For Zr2SN2 (P-3m1), we want the biaxial strain in the (0001) plane that gives a Young's modulus of 216.9 GPa within 0.9 GPa. Calculations with PBEsol in Quantum ESPRESSO settle this. Keep in mind that runs can be done only at -1, 0, +1 and +2 %.

Our first run is at -1 %. It yields 222.8 GPa. Since the first run already used a setting at the edge of the range and gave too high a value, only one direction is left. The run with +1 % gives 211.3 GPa. From the last two runs, a linear estimate places the target at about 0.0 %. At 0 %, the nearest available setting, we obtain 217.4 GPa. The result lies within the tolerance, and the search is done after three runs.

The following table gives each of these runs in turn, from first to last.

| strain (%) | Young's modulus (GPa) |
|---|---|
| -1 | 222.8 |
| 1 | 211.3 |
| 0 | 217.4 |